The volume per atom of crystals of space group Pmm2 that contain silicon and the choice of a crystal

We now seek, among 9 crystals of space group Pmm2 that contain silicon, a crystal with a volume per atom of 14.95 Å³, allowing 0.40 Å³. The volume per atom is obtained with SevenNet-l3i5 in SevenNet for one candidate after another. The table below gives the mean atomic mass of each candidate, which is known beforehand.

```
candidate    mean atomic mass (u)
TiNbW2Si4                   77.60
Ti2WMoSi4                   60.98
Co6Si5Ge                    47.22
Zr3SiO8                     35.81
ZrTi6TaSi8                  49.00
La2MnCoSiGe                 82.07
Zr2HfSiO8                   43.08
CoNiSi2                     43.45
SiGe7                       67.06
```

Within crystals of space group Pmm2 that contain silicon, earlier results show a higher mean atomic mass mostly paired with a larger volume per atom, and this is what guides the choice here.

Starting with La2MnCoSiGe, we find a volume per atom of 20.59 Å³. Too high. Following the rule of thumb, we choose Ti2WMoSi4, whose mean atomic mass of 60.98 u is lower, and find 14.92 Å³. The result meets the target of 14.95 Å³ within the tolerance, and this crystal is the one sought.